### Searching crystals that contain cobalt for a target formation energy

Target: a formation energy of −0.4847 eV/atom ± 0.0200 eV/atom, among 9 crystals that contain cobalt. Each formation energy is calculated individually with PBEsol in Quantum ESPRESSO.

The mean atomic mass of each candidate is already known:

```
candidate           mean atomic mass (u)
Co2NiRuSi8 (Pmmm)                     42
Fe2Co2Ni (R3m)                        58
Fe2CoNi3Pd2 (C2/m)                    70
CoNi (Fd-3m)                          59
FeCoNi2 (R3m)                         58
CoAg (R-3m)                           83
Co3Sn2IN (R3m)                        79
YCo2Si2 (I4/mmm)                      53
CoRuSiGe (P2_1)                       65
```

For crystals that contain cobalt, earlier results link a higher mean atomic mass to a higher formation energy in most cases. This trend guides which candidate is tried next. The first candidate is Co3Sn2IN, with a formation energy of 0.0676 eV/atom. Too high. The next candidate, CoNi, has a lower mean atomic mass of 59 u and gives 0.0068 eV/atom. That is too high, so a crystal with a lower mean atomic mass comes next: Co2NiRuSi8, with a mean atomic mass of 42 u. It gives −0.4927 eV/atom. This crystal matches the target of −0.4847 eV/atom, and the search ends after three runs.